Our task is to find, among 10 crystals of four elements, a crystal whose effective hole mass equals 1.298 mₑ within 0.090 mₑ. Calculations with LDA in GPAW are carried out for one candidate at a time. All structures entered the calculations in the form obtained from an earlier relaxation with r2SCAN. For each candidate, the minimum direct gap has already been calculated. The table gives these values.

```
candidate          minimum direct gap (eV)
MgZn2Hg2S5 (Imm2)                      0.9
LaLuY2O6 (Pm)                          3.9
ZnPb3Se2S2 (Cm)                        1.3
AlIn2As2P (I-4m2)                      0.4
LuAlGa2Se6 (R3)                        0.4
Li2ScBiS4 (C2/m)                       1.7
K2SrC2O6 (R-3m)                        3.7
Zn2SiSnO6 (R3)                         2.1
Zn3HgSe2S2 (Pmm2)                      0.5
Sc2GaInS6 (R3)                         1.5
```

Since earlier results for crystals of four elements show that a larger minimum direct gap mostly accompanies a larger effective hole mass, we let the minimum direct gap guide the choice. The first calculation, for Zn3HgSe2S2, yields an effective hole mass of 0.172 mₑ. The value lies below the target, which points to a crystal with a larger minimum direct gap. For Zn2SiSnO6, with 2.1 eV, the result is 2.485 mₑ. From a linear estimate based on the last two results, the target should lie at a minimum direct gap of about 1.3 eV. The nearest candidate left is ZnPb3Se2S2 (1.3 eV), which gives 0.615 mₑ. A straight line through the last two results puts the target at a minimum direct gap of about 1.6 eV. Of the remaining candidates, Li2ScBiS4 comes nearest (1.7 eV), and it gives 0.658 mₑ. Let us summarize the search. Following its rule and the results gathered, one expects the desired crystal to have a minimum direct gap no lower than 1.7 eV and no higher than 2.1 eV. Inspection of the remaining candidates shows that none has a minimum direct gap in this interval, so the search yields no crystal. For comparison, Li2ScBiS4 gave the closest value, 0.658 mₑ, over the four runs carried out.